### Finding the biaxial strain in the (110) plane that gives SrF2 (fluorite) a target volume per atom

For SrF2 (fluorite), we seek the biaxial strain in the (110) plane at which the volume per atom equals 15.858 Å³ within 0.030 Å³, using PBEsol calculations in VASP. For reference, the available settings are -1.6, -0.8, 0, +0.8 and +1.6 %, and no others.

Starting at 0 %, the calculation gives 15.988 Å³. The value so far is too high. Since stretching a crystal usually gives it more volume, the next run moves to −0.8 %, which gives 15.843 Å³. This lies within the tolerance, so the search ends after two runs.